**Searching over the biaxial strain in the (110) plane for a target strain normal to the plane in Mg2CdHg2Te5 (I-4m2)**

The task is to find the biaxial strain in the (110) plane at which Mg2CdHg2Te5 (I-4m2) has a strain normal to the plane of −4.131 %, within 0.400 %. The calculations are carried out with PET-MAD-S 1.6 in UPET. Calculations are possible at -3, -1.5, +1.5 and +3 %, but not at any setting in between.

Starting at −3 %, we obtain 3.963 %. Our value is too high. It is known that a crystal that is stretched in a plane usually gets thinner across it, so the search continues with −1.5 %. This gives 2.041 %.

From a straight line through the two most recent points, the target lies near +3.3 %. At +3 %, the nearest available setting, the result is −4.255 %. This is within the tolerance, so the search stops here.